# Biaxial strain in the (001) plane as a handle on the strain normal to the plane of HfMo2O8 (C2/c)

Which biaxial strain in the (001) plane gives HfMo2O8 (C2/c) a strain normal to the plane of −0.74 %, within 0.10 %? Calculations with PBEsol in VASP 6.6.1 will tell us. Here the choice is fixed in advance: a run is possible at -2, -1, +1 and +2 % and at no other setting.

First we try −1 %, which gives 0.74 %. We are too high at this point. The physics helps here: a crystal that is stretched in a plane usually gets thinner across it. So we move to +2 %, and that gives −1.37 %. A linear estimate from the last two runs points to about +1.1 %. Taking the nearest available setting, +1 %, we get −0.70 %. Close enough to −0.74 %, and the search ends after three runs.